# Search over shear strain between [001] and [110] for a specified mean nearest-neighbour distance of Mg2Si (antifluorite)

At what shear strain between [001] and [110] does Mg2Si (antifluorite) have a mean nearest-neighbour distance of 2.6935 Å, within 0.0020 Å? This is determined by calculation, using PBEsol in Quantum ESPRESSO. Calculations can only be run at the following settings: 0, +1.5, +3 and +4.5 %.

The initial run was made at +3 % and gave 2.7083 Å. Too high, and the direction is not yet known, so a second point was taken at +1.5 %, giving 2.7228 Å. The last two runs, joined by a straight line, point to about +4.5 %. The run at +4.5 %, the nearest available, gives 2.6938 Å. That lies within tolerance, and no further runs are needed.